**Setting pressure for a target lattice parameter a in TaCo3 (Cu3Au type)**

The question is at which pressure the lattice parameter a of TaCo3 (Cu3Au type) reaches 3.575 Å, within 0.001 Å. Calculations with PBEsol in VASP 6.6.1 answer it. Only the settings 0, 1.5, 3 and 4.5 GPa are available for runs.

The first run, at 1.5 GPa, gives 3.581 Å. The value so far is too high. It is known that pressure usually shortens the lattice parameters. The next setting is chosen on the side this points to. That setting is 4.5 GPa. It gives 3.569 Å. Drawing a straight line through the last two results gives about 3.0 GPa. The closest setting available is 3 GPa. It yields 3.575 Å. This is close enough to the target. No further runs are needed.